# Finding the pressure that gives SrF2 (fluorite) a chosen minimum direct gap

Calculations with PBEsol in Quantum ESPRESSO 7.5 are used to find the pressure at which SrF2 (fluorite) has a minimum direct gap of 7.83 eV. A deviation of up to 0.05 eV is accepted. A run can be set up at 0, 5, 10, 15 and 20 GPa, but not at any other setting.

The first run, at 0 GPa, gives 7.04 eV. The first run used a setting at one end of the range, and its result was too low. Only settings on one side of it remain. The next run uses 5 GPa and gives 7.37 eV. Drawing a straight line through the last two results puts the target near 12.0 GPa. The next run is at 10 GPa, the nearest setting available, and gives 7.63 eV. A linear estimate from the last two runs points to about 13.8 GPa. The closest setting on offer is 15 GPa. It gives 7.85 eV. That lies within the tolerance around the target of 7.83 eV. The search stops here.